At which biaxial strain in the (110) plane does the mean nearest-neighbour distance of GaP (zinc blende) reach 2.405 Å, within 0.002 Å? Calculations with PW91 in GPAW 26.7.0 answer this. Runs could be performed at -2, -1, 0, +1 and +2 % and at no other settings.

To begin with, a run at −2 % gives 2.365 Å. Here the value was too low, and stretching a crystal usually moves its atoms apart. The next setting chosen on that basis was −1 %, giving 2.381 Å. Further along, at 0 %, the value becomes 2.398 Å, the previous step having been too short. Although the last step moved in the right direction, it fell short, and a run further on at +2 % gives 2.410 Å. The last two runs, joined by a straight line, point to about +1.2 %. The closest available setting, +1 %, gives 2.404 Å. The result falls within the tolerance, which concluded the search.